The pressure at which GaIn5Sb6 (P3m1) reaches a given density

To find the pressure at which GaIn5Sb6 (P3m1) has a density of 6.17 g/cm³ (within 0.04 g/cm³), calculations were run with PBEsol using GPAW. The data set contains runs for 0, 2, 4, 6 and 8 GPa, and for no other settings.

The first run, at 0 GPa, gives 5.71 g/cm³. The value so far is too low. Since pressure raises the density, the next run uses 2 GPa, which gives 5.95 g/cm³.

Drawing a straight line through the last two results puts the target near 3.8 GPa. The closest setting that can be used is 4 GPa, and it gives 6.16 g/cm³. That lies close enough to the target of 6.17 g/cm³, so no further runs are needed.

Below, the runs described in this section are gathered in one table, kept in the order in which they were made.

\begin{tabular}{lr}
\hline
pressure (GPa) & density (g/cm³) \\
\hline
0 & 5.71 \\
2 & 5.95 \\
4 & 6.16 \\
\hline
\end{tabular}